The question for this part of the work was at what strain along [001] under uniaxial stress the maximum atomic spin moment of MnAlFeSb (P2_1) comes to 2.24 μB, within 0.01 μB. We answered it with PBE calculations in GPAW 26.7.0. Only the settings -3, -1.5, 0, +1.5 and +3 % were available for runs, and no values between them have been computed.

A first run at +3 % yielded 2.39 μB. Since the first result was too high and had come from a setting at the edge of the range, every remaining candidate lay on a single side of it. The search moved to +1.5 %, and this run gave 2.34 μB. The last two runs, joined by a straight line, point to about -1.5 %. At -1.5 %, the nearest setting we could use, the calculation gave 2.24 μB. That is close enough to the target of 2.24 μB, and no further runs were needed.